# Search of crystals that contain antimony for a wanted Debye temperature

The question is which of 12 crystals that contain antimony has a Debye temperature of 326 K, within 20 K. The Debye temperature is calculated with PBEsol in VASP, one candidate at a time.

For all candidates, the mean atomic mass is known beforehand:

```
candidate	mean atomic mass (u)
In4SbP3 (I-42m)	84
AlBSbP (P3m1)	48
BaMg2Sb2 (P-3m1)	86
AlGaIn2Sb3As (Amm2)	96
Rb2NbSbO6 (Fm-3m)	48
ScSbO4 (I-4)	38
InB2Sb2As (Imm2)	76
In4SbAs2P (I-42m)	95
BiSbTe2S (Pm)	124
In4Sb3As (P-43m)	112
B3SbAs2 (Imm2)	51
InNi2Sb (Heusler)	88
```

Going by earlier results for crystals that contain antimony, those with a higher mean atomic mass mostly have a lower Debye temperature. This guides which one to try.

1. A first run on AlBSbP yields 463 K.
2. Too high. Moving to a higher mean atomic mass, the next candidate is InB2Sb2As at 76 u, giving 361 K.
3. A straight line through the last two results puts the target at a mean atomic mass of about 86 u. Of those left, BaMg2Sb2 comes nearest (86 u), and it gives 249 K.
4. From a linear estimate, the target should be near a mean atomic mass of 79 u. Among the remaining crystals, In4SbP3 (84 u) is closest and gives 261 K.

So the search ends without a match. Going by the results so far and the rule that guided the search, the crystal we want should have a mean atomic mass between 76 u and 84 u, but none of the untried candidates lies in that window. The closest I got was InB2Sb2As, at 361 K.